Which of 9 films that contain gallium has an ionisation energy of 5.88 eV, to within 0.02 eV? I answer it with PBE+D4 in CP2K, one candidate after another. The structures come from an earlier relaxation with PBEsol, not with the method used here. Here is the band gap for each candidate, as known from earlier calculations.

| candidate | crystal structure | film | band gap (eV) |
|---|---|---|---|
| AlGaPN(11-20) | P3m1 | 7.0 Å | 1.15 |
| GaBP2(11-20) | P3m1 | 7.0 Å | 0.97 |
| GaIn4As5(11-20) | R3m | 8.5 Å | 0.96 |
| Ga2AsP(11-20) | P3m1 | 7.8 Å | 1.57 |
| GaB2As3(110) | Cmc2_1 | 10.7 Å | 0.87 |
| GaAl3N4(11-20) | P3m1 | 6.3 Å | 2.58 |
| Ga2PN(11-20) | R3m | 5.3 Å | 0.72 |
| AlGa3Sb4(010) | Cm | 4.3 Å | 1.06 |
| GaP(110) | zinc blende | 9.6 Å | 0.94 |

The choice follows a trend from earlier results for films that contain gallium: a larger band gap mostly comes with a higher ionisation energy. First comes AlGaPN(11-20). Its ionisation energy is 5.42 eV. Too low, so I move to a larger band gap. Ga2AsP(11-20) has 1.57 eV and comes out at 5.26 eV. Ga2AsP(11-20) goes the wrong way, contrary to the rule of thumb. The band gap alone does not decide the result. Since the result lies below the target, I pick GaAl3N4(11-20), whose band gap is larger at 2.58 eV. It gives 5.88 eV. This lies within the tolerance, so the search ends with this crystal after three runs.